Among 9 crystals of space group P4/mmm, one with a density of states near the Fermi level of 0.44 states/eV per atom to within 0.03 states/eV per atom was sought. Candidates were calculated one at a time with RPBE in Elk. The geometries used here come from an earlier relaxation with PBE.

Already available for all candidates is the mean atomic mass, as listed here.

| candidate | mean atomic mass (u) |
|---|---|
| TiNbCo2 | 64.7 |
| Ti6PdPt | 73.6 |
| NbAlCo2 | 59.4 |
| CaCuO2 | 33.9 |
| CoNiSi4 | 38.3 |
| Ta6PdPt | 173.4 |
| Al2NiRh | 53.9 |
| Nb6PdPt | 107.4 |
| PdPtW6 | 175.6 |

The choice of candidates was guided by earlier results for crystals of space group P4/mmm, in which those with a higher mean atomic mass mostly show a higher density of states near the Fermi level.

1. To begin, NbAlCo2 is taken, giving a density of states near the Fermi level of 0.74 states/eV per atom.
2. Too high. A crystal with a lower mean atomic mass is chosen, CaCuO2 (33.9 u), and gives 0.18 states/eV per atom.
3. Next, CoNiSi4 is chosen, since its mean atomic mass of 38.3 u lies nearest to 45.7 u, where a straight line through the last two results meets the target. It gives 0.19 states/eV per atom.
4. Since the value falls short, a candidate with a higher mean atomic mass comes next. That is Al2NiRh (53.9 u), which gives 0.44 states/eV per atom.

This matches 0.44 states/eV per atom within the tolerance, and the search ends with this crystal.